Among 14 films that contain hydrogen, we look for one with an ionisation energy of 5.116 eV, to within 0.100 eV. Each candidate is calculated in turn with HSE06@PBE, using GPAW. The structures used here were not relaxed with the same method. They had been relaxed earlier with r2SCAN. Before choosing, we list the band gap of each candidate, which earlier calculations have already provided.

\begin{tabular}{lrrr}
\hline
candidate & crystal structure & film & band gap (eV) \\
\hline
CaH2(010) & Pnma & 7.1 Å & 4.3 \\
SrHBr(100) & P4/nmm & 6.3 Å & 4.7 \\
CdHClO(11-20) & P6\_3mc & 5.5 Å & 4.4 \\
LaHS(100) & P4/nmm & 12.2 Å & 1.7 \\
Cs3HF2(001) & Immm & 6.4 Å & 3.6 \\
SrCaOsH6(110) & F-43m & 10.4 Å & 3.1 \\
SrH2(001) & Pnma & 7.2 Å & 4.1 \\
Li2HCl(11-20) & R-3m & 5.0 Å & 4.4 \\
NaHO(010) & P2\_1/m & 6.8 Å & 4.3 \\
NaH(001) & rock salt & 16.8 Å & 4.1 \\
LiHC2O2(010) & P-1 & 4.7 Å & 4.4 \\
Si2Ge2H(0001) & – & 13 Å, H-capped, H at the surface & 1.3 \\
Li4PH(001) & I4\_1/a & 9.0 Å & 2.2 \\
NaLiSiH6(110) & F-43m & 10.0 Å & 2.9 \\
\hline
\end{tabular}

Earlier results for films that contain hydrogen show that those with a larger band gap mostly have a higher ionisation energy, and this guides the choice.

For NaH(001), the first candidate, the ionisation energy is 4.923 eV.

That is too low, so we turn to a crystal with a larger band gap: CaH2(010), whose band gap is 4.3 eV. It gives 5.212 eV.

So this is the crystal in question, and no further candidates need to be checked.